## Volume per atom and the pressure of BiTe (CsCl type)

For BiTe (CsCl type), the volume per atom is sought at which the pressure equals 1.4 GPa, with a tolerance of 0.3 GPa. The values are obtained from calculations with r2SCAN in VASP. The set of permitted settings comprises 28.564, 29.159, 29.754, 29.964, 30.034, 30.213, 30.349, 30.944 and 31.837 Å³ and nothing beyond these.

The first run, at 31.837 Å³, gives -3.4 GPa. The result so far is too low. The relation that a smaller volume means a higher pressure determines the side on which the search continues, and the calculation at 30.944 Å³ yields -2.2 GPa. The last two runs, joined by a straight line, indicate the target at roughly 28.265 Å³. The closest setting that can be used is 28.564 Å³, where the result is 2.7 GPa. A straight line through the last two runs reaches the target at about 29.195 Å³. The nearest available setting is 29.159 Å³, which gives 1.3 GPa. With this result the target of 1.4 GPa is met within the tolerance, and the search is complete.